# Which of the crystals of space group R-3m has the wanted longitudinal speed of sound

The aim is to find, among 11 crystals of space group R-3m, one with a longitudinal speed of sound of 3.26 km/s, within 0.10 km/s. Candidates are calculated one at a time with PET-MAD-S 1.6 in UPET. Values of the volume per atom from earlier calculations are collected below for all candidates.

```
candidate,volume per atom (Å³)
ZrAg,20.42
YAlN2,11.38
Ag2BrF,18.75
In2CS,16.81
Ga2CS,13.06
Hf2Nb3N5,11.20
TaSiC2,9.85
Ga13C2,19.48
Ta2Nb2MoC5,11.05
KScTe2,32.46
Tl2CS,19.28
```

For crystals of space group R-3m, earlier results indicate that the longitudinal speed of sound is mostly lower where the volume per atom is larger, which informs the choice of candidate.

First, Ga13C2 is calculated, giving 4.74 km/s. Since the result is too high, ZrAg is chosen for its larger volume per atom (20.42 Å³). It gives 3.24 km/s. That value lies within the tolerance, and the search among crystals ends here after two runs.